Our aim was to find a candidate among 12 crystals that contain zinc with a minimum direct gap within 0.07 eV of 3.79 eV. The calculations were done one crystal at a time in GPAW 26.7.0 with PBE0@PBE. The structures we used were relaxed beforehand with a different method, LDA.

The known mean atomic mass values of the candidates are these:

```
candidate         mean atomic mass (u)
ZnHgS2 (P3m1)                       83
ZnGeAs2 (I-42d)                     72
ZnIn2SiO6 (I4/m)                    42
ZnIn2O4 (spinel)                    51
ZnS (wurtzite)                      49
ZnO (P4_2/mnm)                      41
ZnCdTeSe (Pmm2)                     96
ZnCdHgS3 (Imm2)                     79
Zn5CdO6 (Cm)                        45
Zn2SeS (R3m)                        60
Zn5CdHg2S8 (Pm)                     69
MgZnSe2 (P6_3mc)                    62
```

To pick candidates, we used a trend from earlier results for crystals that contain zinc. There, a higher mean atomic mass mostly comes with a smaller minimum direct gap.

We started with Zn2SeS, which gives 3.47 eV.

This is too low, so next we tried a crystal with a lower mean atomic mass: ZnIn2O4, whose mean atomic mass is 51 u. It gives 3.77 eV.

So this is the crystal we were looking for.